# Finding the pressure for a target band gap in CaC2 (I4/mmm)

We look for the pressure at which CaC2 (I4/mmm) has a band gap of 0.67 eV. A deviation of up to 0.03 eV is accepted. The calculations use PBEsol in CP2K. The only settings that can be computed are 0, 2, 4, 6 and 8 GPa.

The first run is at 0 GPa. It gives 1.04 eV. With the starting setting at the edge of what is available and its result above the target, the search can only proceed in one direction. It moves to 4 GPa, where the calculation returns 0.77 eV. By a linear estimate, the target lies at about 5.5 GPa. We take the nearest available setting, 6 GPa. The result is 0.65 eV. That meets the target of 0.67 eV. No further runs are needed.

The table below lists all runs described above, in the order in which they were made.

```
pressure (GPa)  band gap (eV)
0                        1.04
4                        0.77
6                        0.65
```